One at a time, candidates from 11 crystals of space group P3m1 are calculated with r2SCAN+rVV10 in VASP, until one shows a volume per atom of 12.648 Å³ within 0.300 Å³.

The table below gives the mean atomic mass of every candidate, which is known in advance.

| candidate | mean atomic mass (u) |
|---|---|
| SrAlSiH | 35.92 |
| TaPt2Se4S2 | 105.68 |
| Mo2TeSeS2 | 77.10 |
| WTeS | 114.50 |
| ZrWSe4 | 98.49 |
| SnAsBr | 91.18 |
| Hf2TeS3 | 96.79 |
| Hf2TaSe4S2 | 101.99 |
| Si5Ge2C5 | 28.81 |
| W4Te7Se | 142.29 |
| Ag2PbAsI | 124.95 |

For crystals of space group P3m1, earlier results suggest that the volume per atom is mostly larger where the mean atomic mass is higher. The choice of candidates follows this trend. Starting with Hf2TeS3, the volume per atom comes out at 24.045 Å³. That is too high, so a crystal with a lower mean atomic mass comes next: Si5Ge2C5, whose mean atomic mass is 28.81 u. It gives 12.476 Å³. This is the crystal the search was looking for, found after two runs.